WMoO6 (P4cc), volume per atom. Want 14.464 Å³, within 0.060 Å³. Will scan biaxial strain in the (110) plane. PET-OMat-S calculations in UPET. Settings are limited to -2, -1, 0, +1 and +2 %. Other values cannot be run.

First run at 0 %: 14.088 Å³. +2 % is next, because stretching a crystal usually gives it more volume and the value so far is too low. It gives 14.733 Å³. A line through the last two points hits the target near +1.2 %. Closest option is +1 %. Got 14.451 Å³. This is within the tolerance of the target. The search ends.